**Strain along [110] under uniaxial stress as a control on the density of SiC (zinc blende)**

Which strain along [110] under uniaxial stress gives SiC (zinc blende) a density of 3.13 g/cm³, within 0.01 g/cm³? We answer this with non-SCC DFTB calculations in DFTB+ 25.1. We treat the settings as a discrete list: 0, +1.2, +2.4 and +3.6 %. A run at any value outside this list is not possible.

Our first setting is 0 %. It gives 3.16 g/cm³. So far the result is too high. We know that stretching a crystal usually lowers its density. This points us to +2.4 %, and the run there gives 3.10 g/cm³. We fit a straight line to the last two runs and read off about +1.2 %. The run at +1.2 %, nearest to that, gives 3.13 g/cm³. The result matches 3.13 g/cm³ within the tolerance, which ends the search.